Finding the shear strain between [001] and [010] that gives Al3GaSbAs3 (Cm) the wanted band gap

Using LDA in VASP 6.6.1, I searched for the shear strain between [001] and [010] at which the band gap of Al3GaSbAs3 (Cm) equals 0.674 eV, within a tolerance of 0.008 eV. As it stands, we can compute results at 0, +1.5, +3 and +4.5 % and at no other settings.

A first run at 0 % gave a value of 0.836 eV. With the extreme setting of the first run giving too high a result, every remaining candidate lay on a single side of it. Of these, +1.5 % was tried next, and the calculation returned 0.817 eV. The last step went the right way but not far enough, so I went further, to +4.5 %. It gave 0.675 eV. With this result the target is met within the tolerance, after three runs.